This search looks for the biaxial strain in the (100) plane at which the minimum optical phonon frequency of NiCu (P4/mmm) comes to 172.86 cm⁻¹, within 2.00 cm⁻¹, using EAM in LAMMPS 22 Jul 2025. Our setup supports runs at 0, +1.5, +3 and +4.5 % only.

A first run at +4.5 % returns 148.20 cm⁻¹. Because the first run already sits at an extreme setting and its value is too low, the search can only move in one direction. The next run takes +3 % and yields 159.63 cm⁻¹. A linear estimate from the last two runs puts the target near +1.3 %. We run at +1.5 %, the closest available setting, and obtain 171.69 cm⁻¹. This value falls within the tolerance, and the search concludes.